PBEsol calculations in CP2K are used to find the biaxial strain in the (001) plane at which the band gap of SnSiO4 (I4_1md) equals 2.48 eV to within 0.02 eV. The structures were not relaxed with the method used for these calculations. They come from an earlier relaxation with r2SCAN. Runs are available at -2.4, -1.2, 0, +1.2 and +2.4 % and at no other settings.

A first calculation at 0 % returns 2.29 eV. This is too low. With a single run we cannot tell which direction to move, so a second run is made at +2.4 %. It gives 2.13 eV. A straight line through the last two runs reaches the target at about −2.8 %. The nearest available setting is −2.4 %, which gives 2.49 eV. The result is close enough to the target of 2.48 eV, and no further runs are needed.